This search runs through 9 sheets that contain indium one by one. It stops at an interlayer binding energy of 0.1759 J/m², within 0.0040 J/m². All calculations use PBE+D3(BJ) in Quantum ESPRESSO 7.5. The layer spacing of every candidate is known from earlier calculations. It is listed below.

```
candidate,form,layer spacing (Å)
InS,"turned 180°, S over In",8.102
GaInSe2,"turned 180°, Se over Se",8.843
GaInO2,"turned 180°, O over O",7.362
GaInS2,"parallel, S over a hollow",7.895
InTe,"turned 180°, Te over Te",9.644
InSe,"turned 180°, Se over Se",9.092
InPN2,"turned 180°, N over a hollow",7.217
In2SeS,"parallel, S over Se",8.940
GaInSeS,"turned 180°, Se over a hollow",8.015
```

Earlier results for sheets that contain indium show a trend. Those with a larger layer spacing mostly have a lower interlayer binding energy. This guides the choice.

The opening candidate, InS, yields 0.2865 J/m².

The value lies above the target. A candidate with a larger layer spacing is needed. InTe, at 9.644 Å, gives 0.1764 J/m².

InTe meets the target with 0.1764 J/m². The search took two runs.